This workflow looks for the biaxial strain in the (110) plane that brings the density of WMoO6 (P4/nmm) to 5.647 g/cm³, allowing a deviation of 0.008 g/cm³, and answers the question with PBEsol calculations in Quantum ESPRESSO. No runs can be made between the listed settings, which are -0.5, 0, +0.5 and +1 %.

The initial run is made at 0 % and returns 5.594 g/cm³. The latest result is too low. The next setting is taken from the side indicated by the fact that stretching a crystal usually lowers its density, so the search proceeds to -0.5 %, where the value is 5.644 g/cm³. This result lies within the tolerance around the target of 5.647 g/cm³, so the search stops here after two runs.